**Finding the right biaxial strain in the (0001) plane for a chosen density in ReMoSeS3 (P3m1)**

We look for the biaxial strain in the (0001) plane that gives ReMoSeS3 (P3m1) a density of 7.40 g/cm³, within 0.01 g/cm³. Each run is a PBE+D3(BJ) calculation in VASP. Runs were possible at a fixed set of settings only. These were -3, -2, -1 and 0 %.

The search begins at 0 %, with a result of 7.22 g/cm³.

It is known that stretching a crystal usually lowers its density. With the value too low, the search turns to -2 %. The result there is 7.40 g/cm³.

The target is reached, and the search ends after two runs.